Which of 10 crystals that contain tungsten has a density of states near the Fermi level of 0.75 states/eV per atom, within 0.02 states/eV per atom? To answer this, the density of states near the Fermi level is calculated for one candidate at a time with PBEsol in Elk. Structural relaxation preceded the calculations and was carried out with r2SCAN.

Known values of the mean atomic mass for all candidates appear in the table below.

```
candidate,structure,mean atomic mass (u)
Ta5W3,P2/m,182.03
HfNbW2Mo4,P4/mmm,127.86
RbWN2F,P4/mmm,63.26
WP,WC type,107.41
Nb2WMo2,R-3m,112.31
WMo3,Cmmm,117.92
Ta2WCN2,Pm,97.63
WAs,I4_1md,129.38
HfW2,cubic Laves,182.06
Ta2WB6,R-3m,67.84
```

Earlier results for crystals that contain tungsten show that those with a higher mean atomic mass mostly have a higher density of states near the Fermi level, and this guides the choice.

1. The search starts with Ta2WB6, whose density of states near the Fermi level is found to be 0.36 states/eV per atom.
2. A higher mean atomic mass is needed after this low result, and WAs, at 129.38 u, is calculated next, giving 0.65 states/eV per atom.
3. Since the result falls short of the target, the next candidate is Ta5W3, with a higher mean atomic mass of 182.03 u. Its result is 0.78 states/eV per atom.

The search ended without a match. Based on the results gathered and the rule that guided the search, the wanted crystal was expected to have a mean atomic mass between 129.38 u and 182.03 u, yet none of the untried candidates fell within that range. The closest result was that of Ta5W3, at 0.78 states/eV per atom.